The task is to find, among 12 crystals that contain iridium, a crystal with a mean nearest-neighbour distance of 2.49 Å, give or take 0.02 Å. We compute the candidates one by one with PBEsol in VASP. Known values of the mean atomic mass for the candidates:

```
candidate,structure,mean atomic mass (u)
HfNiIrSi2,Cccm,97.11
CoIr,P3m1,125.58
Hf2Ir,I4/mcm,183.07
Ir3Ru,Imm2,169.43
Al5Ir,I4/mcm,54.52
IrMo7,Pm-3,107.98
Ir4SiGe3,Cm,126.86
Fe2CoIr,Cmmm,90.71
NaSr3IrO6,R-3c,52.19
Al3Ir,R-3m,68.29
SrEu2IrO6,Fm-3m,67.98
Co2AgIr,Pmm2,104.49
```

For crystals that contain iridium, those with a higher mean atomic mass mostly have a larger mean nearest-neighbour distance. We use this to choose the next candidate.

1. First candidate: NaSr3IrO6, with 2.17 Å.
2. Below target. CoIr has a higher mean atomic mass, 125.58 u, and gives 2.50 Å.

This crystal fits, and the search is done after two runs.